The task is to find the pressure that brings the change in volume per atom of Sr3SbAs (Pm-3m) to −4.7 % within 0.2 %. To this end, calculations were performed with PET-OMat-S in UPET. It should be noted that results can be obtained only at 0.5, 1, 1.5 and 2 GPa.

The initial run was made at 2 GPa and produced −5.9 %.

The starting setting was the most extreme one available. Its value fell short of the target. Settings on the far side do not exist, so the search moved the other way. With 1.5 GPa, the value is −4.6 %.

This value agrees with the target of −4.7 % within the tolerance, and the search ends here.

Between the runs, an interpolation places the exact value of −4.7 % at about 1.538 GPa.